**Finding the biaxial strain in the (0001) plane for a set mean nearest-neighbour distance in Ru2Mo2P3C (P3m1)**

Runs with r2SCAN in VASP 6.6.1 determine the biaxial strain in the (0001) plane at which Ru2Mo2P3C (P3m1) has a mean nearest-neighbour distance of 2.3450 Å, within 0.0007 Å. Runs are possible at 0, +0.75, +1.5 and +2.25 % only.

Starting at +2.25 %, the calculation gives 2.3483 Å. So far the result is too high, and stretching a crystal usually moves its atoms apart. The next run therefore uses +1.5 % and yields 2.3447 Å. This lies within the tolerance, so the search stops here. Exactly 2.3450 Å would follow at about +1.563 %, by interpolation between the runs.